My goal was to find, among 11 films with (11-20) faces that contain phosphorus, one whose minimum direct gap comes to 0.8 eV within 0.1 eV. I ran PBEsol calculations in Quantum ESPRESSO for one candidate at a time. For each candidate, the mean nearest-neighbour distance is known from calculations done before:

```
candidate         crystal structure    film  mean nearest-neighbour distance (Å)
GaIn2AsP2(11-20)               P3m1   4.1 Å                               2.4163
AlInAsP(11-20)                  R3m   8.2 Å                               2.4269
Ga3In2P5(11-20)                 R3m   4.0 Å                               2.3489
GaIn3P4(11-20)                  R3m  10.2 Å                               2.4564
Ga4InP5(11-20)                  R3m   7.8 Å                               2.3513
GaTlAsP(11-20)                 P3m1  10.2 Å                               2.4496
In5As2P3(11-20)                 R3m   6.3 Å                               2.5501
Al2PN(11-20)                   P3m1   3.5 Å                               1.9109
B2PN(11-20)                    P3m1   8.6 Å                               1.6269
AlGaInP3(11-20)                P3m1   5.9 Å                               2.3692
AlP(11-20)                 wurtzite   3.9 Å                               2.2970
```

From what we already know about films with (11-20) faces that contain phosphorus, a smaller minimum direct gap usually comes with a larger mean nearest-neighbour distance. That guided the next pick.

I started with Ga4InP5(11-20), whose minimum direct gap came out at 1.6 eV. Too high. Next I took In5As2P3(11-20), whose mean nearest-neighbour distance is larger (2.5501 Å), and got 0.8 eV. That makes this the crystal I was after, matching 0.8 eV closely enough.